For Na2TaNbO6 (Amm2), the strain along [010] under uniaxial stress is varied until the calculated minimum direct gap equals 2.601 eV within 0.007 eV. All runs use PBE in CP2K. Calculations are available only at the settings 0, +0.8, +1.6 and +2.4 %.

The search begins at 0 %, where the result is 2.525 eV. The result of the first run, made at an end of the range, is too low. Only settings on one side are left, and +1.6 % comes next, giving 2.602 eV. This meets the target of 2.601 eV within the tolerance, and the search concludes after two runs. An interpolation between the calculated points places the exact value of 2.601 eV at roughly +1.579 %.